We want to find the strain along [001] under uniaxial stress at which the maximum zone-centre phonon frequency without LO shift of AlTc2 (I4/mmm) reaches 350.8 cm⁻¹, within 0.4 cm⁻¹. To answer this, we run r2SCAN calculations in VASP 6.6.1. The settings open to us are limited to -2.25, -1.5, -0.75 and 0 %, so only these can be considered.

At 0 %, the first calculation yields 347.6 cm⁻¹. Since the first run sat at an extreme setting and gave too low a value, only one direction is left to search. The next run used −1.5 %. It gave 353.6 cm⁻¹.

By a linear estimate through the last two runs, the target lies near −0.80 %. The run at −0.75 %, the nearest available setting, gives 350.6 cm⁻¹. So −0.75 % is the answer, with a value of 350.6 cm⁻¹. We needed three runs to reach it.